### Searching crystals of three elements for a target band gap

Among 9 crystals of three elements, I look for a band gap of 0.66 eV within 0.10 eV. Each candidate is calculated in turn with SCAN in GPAW. The geometries come from an earlier relaxation with r2SCAN+rVV10, not from the method used for the properties.

For guidance, the table below gives the known mean atomic mass of each candidate.

| candidate | structure | mean atomic mass (u) |
|---|---|---|
| Ge2PbC | P3m1 | 91.12 |
| MgSn5Se6 | P4mm | 90.97 |
| Ge3SnO6 | R3 | 43.26 |
| GeSnO2 | P4mm | 55.83 |
| CdPbSe2 | P4mm | 119.39 |
| Ge2TeSe | Pmc2_1 | 87.96 |
| AlB2N3 | C2/m | 15.10 |
| Si3SnO6 | R3 | 29.90 |
| GeSnSe2 | Pm | 87.32 |

For crystals of three elements, earlier results indicate that the band gap is mostly smaller where the mean atomic mass is higher. This guides my choice. Ge2PbC is calculated first and gives 0.00 eV. With the result below the target, I move to GeSnSe2, whose mean atomic mass of 87.32 u is lower. The calculation gives 0.84 eV. Since the value is too high, the next candidate should have a higher mean atomic mass. I take MgSn5Se6 (90.97 u), which yields 0.20 eV. Since the value is too low, the next candidate should have a lower mean atomic mass. I take Ge2TeSe (87.96 u), which yields 0.66 eV. I therefore take this crystal as the one I was looking for, since its result meets the target within the tolerance. In total I made four runs.